Selecting from crystals that contain sulfur by band gap

Which of 9 crystals that contain sulfur has a band gap of 1.0 eV, within 0.1 eV? We calculate the band gap one candidate at a time with HSE06 in VASP. We take the crystal structures from an earlier relaxation with PBEsol. Each candidate comes with a known mean atomic mass, listed below.

| candidate | structure | mean atomic mass (u) |
|---|---|---|
| ZrHfTi2S8 | P422 | 52 |
| YInSeS | R3m | 79 |
| Mg2Zn3SeS4 | R3m | 45 |
| Na2SO4 | Fddd | 20 |
| Cd4TeSeS2 | P-4m2 | 90 |
| La2TiMnS6 | Fm-3m | 57 |
| HfSnS3 | Pnma | 79 |
| Li2TaNbS6 | R3 | 48 |
| Pb3SeS2 | I4/mmm | 127 |

For crystals that contain sulfur, earlier results link a higher mean atomic mass mostly to a smaller band gap. We pick candidates with this in mind.

Li2TaNbS6 comes first. Its band gap is 1.7 eV. Since the value is too high, we choose La2TiMnS6, with a higher mean atomic mass of 57 u, and obtain 0.0 eV. Fitting a straight line to the last two results places the target at a mean atomic mass of about 52 u. ZrHfTi2S8, at 52 u, is the closest of those left, and its result is 1.0 eV. The result satisfies the target 1.0 eV, so the search ends here. It takes three runs.